## Selecting among crystals that contain selenium by maximum instantaneous d-shell moment

Which of 11 crystals that contain selenium has a maximum instantaneous d-shell moment of 1.045 μB, within 0.100 μB? To answer this, the maximum instantaneous d-shell moment is calculated with PBEsol+DMFT in w2dynamics for one candidate after another. The calculations were performed on crystal structures previously relaxed with PBEsol. The calculations assume a paramagnet at 600 K. Previous calculations provide the maximum lasting d-shell moment for all candidates, summarised here.

<table>
<tr><th>candidate</th><th>structure</th><th>max. lasting moment of a d shell (μB)</th></tr>
<tr><td>Fe4SeS5</td><td>C2</td><td>0.247</td></tr>
<tr><td>FeCu3Se2S2</td><td>P-42m</td><td>2.366</td></tr>
<tr><td>PdSe2</td><td>Pa-3</td><td>0.079</td></tr>
<tr><td>CoAg2GeSe4</td><td>Pmn2_1</td><td>2.761</td></tr>
<tr><td>Mn4Se3S</td><td>P-43m</td><td>4.419</td></tr>
<tr><td>NiSe</td><td>rock salt</td><td>0.181</td></tr>
<tr><td>MnIn2AgSe3S</td><td>Cm</td><td>4.160</td></tr>
<tr><td>MoSe2</td><td>Pa-3</td><td>1.666</td></tr>
<tr><td>Ba2CoAg2Se2O2</td><td>I4/mmm</td><td>2.684</td></tr>
<tr><td>Ba2NiPtSe6</td><td>P-3m1</td><td>0.119</td></tr>
<tr><td>Fe2Se2S</td><td>C2</td><td>0.355</td></tr>
</table>

Among crystals that contain selenium, a larger maximum lasting d-shell moment has mostly gone together with a larger maximum instantaneous d-shell moment in earlier results, and the search uses this to choose the next candidate. The first candidate is MnIn2AgSe3S, and its maximum instantaneous d-shell moment comes out at 4.225 μB. The result is above the target. We therefore move to a crystal with a smaller maximum lasting d-shell moment, namely Ba2NiPtSe6 (0.119 μB), which gives 1.089 μB. The result lies within the tolerance, which makes this the crystal the search set out to find.